The lattice parameter a of GaInP2 (R3m) is to be brought to 4.197 Å, within 0.020 Å, by a suitable choice of share of P replaced by Sb. The calculations use PBE in Quantum ESPRESSO. Only the settings 0, 25, 50, 75 and 100 % are available for runs.

The search starts at 75 %, with a result of 4.432 Å.

This lies above the target. To see which way the value moves, a second run is made at 50 %, which gives 4.311 Å.

A linear estimate from the last two results places the target near 26 %, so the next run is at 25 %, the closest setting. It gives 4.189 Å.

This is within the tolerance of the target, so the search ends after three runs.